# Finding the biaxial strain in the (0001) plane that gives CaPd4O8 (R-3m) the wanted mean nearest-neighbour distance

At which biaxial strain in the (0001) plane does the mean nearest-neighbour distance of CaPd4O8 (R-3m) reach 2.049 Å, within 0.002 Å? I answer this question with PBEsol calculations in VASP. For this question, I am limited to -3, -1.5, 0, +1.5 and +3 %.

A run at 0 % comes first, and it yields 2.057 Å. My result is too high at this point. Since stretching a crystal usually moves its atoms apart, the next setting should be -3 %. It gives 2.044 Å. If I draw a straight line through the last two results, it meets the target near -1.8 %. I run the closest available setting, -1.5 %, and obtain 2.049 Å. That meets the tolerance, and the search is complete.